### Exercise: screening films that contain yttrium by electron affinity

The task is to find, among 14 films that contain yttrium, one whose electron affinity is 2.45 eV to within 0.09 eV. Each candidate is calculated in turn with PBEsol in GPAW 26.7.0.

For each candidate, the band gap is available from earlier calculations, as listed here.

| candidate | crystal structure | film | band gap (eV) |
|---|---|---|---|
| LaLuY2O6(010) | – | 8 Å, Lu at the surface | 2.6 |
| NaLiY2Se4(010) | C2/m | 6.1 Å | 1.2 |
| YTlBr4(010) | Cmmm | 20.9 Å | 2.8 |
| Y3ScO6(0001) | – | 10 Å, Sc at the surface | 3.2 |
| CaYAsS(110) | P4/mmm | 5.7 Å | 0.7 |
| YVO4(110) | I4_1/amd | 7.5 Å | 2.7 |
| YAlO3(11-20) | – | 8 Å, O at the surface | 4.0 |
| YScO3(100) | C2/m | 5.8 Å | 3.8 |
| YClO(100) | P4/nmm | 3.9 Å | 5.1 |
| LaYO3(010) | C2/m | 3.8 Å | 2.9 |
| CsYHgSe3(110) | Cmcm | 8.1 Å | 2.2 |
| BaLaYHfO6(001) | – | 9 Å, Y at the surface | 3.3 |
| Y4InN5(010) | Immm | 7.3 Å | 0.8 |
| YCuSO(11-20) | R3m | 11.4 Å | 1.5 |

For films that contain yttrium, earlier results suggest that the electron affinity tends to be smaller when the band gap is larger. We let this guide the search.

Starting with YClO(100), we find an electron affinity of 2.16 eV.

Since the value is too low, we look for a smaller band gap. YAlO3(11-20), at 4.0 eV, gives 2.50 eV.

We have found the crystal we were looking for, which ends the search.